Among 13 crystals of two elements, a crystal with a density of 10.4 g/cm³, within 0.3 g/cm³, is sought. Candidates are calculated one after the other with PBEsol+D4 in VASP 6.6.1. Known values of the mean atomic mass are available for every candidate, as listed here.

| candidate | mean atomic mass (u) |
|---|---|
| CuSn3 (I4/mmm) | 105 |
| Co2Pd (CdI2 type) | 75 |
| BeTe (zinc blende) | 68 |
| CoO (rock salt) | 37 |
| HgTe (rock salt) | 164 |
| TiAl3 (I4/mmm) | 32 |
| Ni2Si (P6_3/mmc) | 48 |
| Cu3Au (Cu3Au type) | 97 |
| ScGa3 (Cu3Au type) | 64 |
| MgB2 (cubic Laves) | 15 |
| Al2Cu (P4/mmm) | 39 |
| PbTe (CsCl type) | 167 |
| TaS2 (CdI2 type) | 82 |

In choosing candidates, use is made of earlier results for crystals of two elements, in which a higher density was mostly found where the mean atomic mass was higher.

A first calculation was made for ScGa3, giving 6.6 g/cm³. The value is too low. The search moves to a higher mean atomic mass. For CuSn3, with 105 u, the result is 7.9 g/cm³. Since the result was too low, HgTe was chosen next for its higher mean atomic mass of 164 u. A value of 10.3 g/cm³ was obtained. This crystal is therefore taken to be the one sought, and the search is concluded after three runs.